Here we look for a biaxial strain in the (111) plane that brings the mean nearest-neighbour distance of ScS (rock salt) to 2.630 Å. The tolerance is 0.003 Å. The runs use PBE in VASP. Keep the available settings in mind. They are 0, +1.5, +3 and +4.5 %, and nothing in between.

The first try is at 0 %, and it gives 2.611 Å.

With the value too low, we look to what we know: stretching a crystal usually moves its atoms apart. This points to +3 %, which gives 2.638 Å.

A straight line through the last two runs reaches the target at about +2.1 %. The nearest available setting is +1.5 %. It gives 2.623 Å.

Neither +1.5 % nor +3 % gives a result within the tolerance. These two settings sit next to each other, and 2.630 Å lies between what they give. So there is no setting left to try. The nearest result comes from +1.5 %: 2.623 Å. Joining the two results with a straight line gives about +2.2 % for the target.

The following table sums up the runs. Rows follow the order in which they were made.

```
strain (%)  mean nearest-neighbour distance (Å)
0                                         2.611
3                                         2.638
1.5                                       2.623
```